Among 11 crystals of space group Immm, I look for one with a density of 4.0 g/cm³, within 0.2 g/cm³, calculating one candidate at a time with PBEsol in SIESTA. Each candidate's mean atomic mass, already known beforehand, is in the table below.

```
candidate   mean atomic mass (u)
Cd3Se2S                       88
ZnPb2TeSe2                   128
NiPd2Si6                      49
TiTa2NbO8                     53
Ag2PdO2                       71
Co2NiSi6                      38
Pd3Pt2                       142
Cd2HgF6                       60
Al3CoPtRh                     73
SrMg2O3                       31
La2YSe3                      101
```

I let earlier results for crystals of space group Immm guide the choice. In those, the density is mostly higher where the mean atomic mass is higher.

1. For Cd3Se2S, the first candidate, the density comes out at 6.9 g/cm³.
2. That is too high, so I take a crystal with a lower mean atomic mass next: TiTa2NbO8, whose mean atomic mass is 53 u. It gives 7.7 g/cm³.
3. TiTa2NbO8 breaks the rule of thumb and lands further from the target. The mean atomic mass is only part of it. Since the result lies above the target, I pick SrMg2O3, whose mean atomic mass is lower at 31 u. It gives 4.1 g/cm³.

This lies within the tolerance, so the search ends with this crystal after three runs.